The biaxial strain in the (010) plane that gives Ni3Au (Imm2) a chosen Fermi velocity

Task: find the biaxial strain in the (010) plane at which the Fermi velocity of Ni3Au (Imm2) reaches 1.682 ×10⁵ m/s, within 0.006 ×10⁵ m/s. Calculations with PBEsol in VASP answer this. At 0, +0.5, +1 and +1.5 % a run is possible, and at no other setting.

Run one: 0 %, giving 1.794 ×10⁵ m/s. Already at an end of the range, the first run gave a value that is too high. That leaves settings on one side only. Next is +1 %, which gives 1.715 ×10⁵ m/s. The last two results, joined by a straight line, point to about +1.42 %. At +1.5 %, the closest setting, the value is 1.681 ×10⁵ m/s. Close enough to 1.682 ×10⁵ m/s. The search stops after three runs.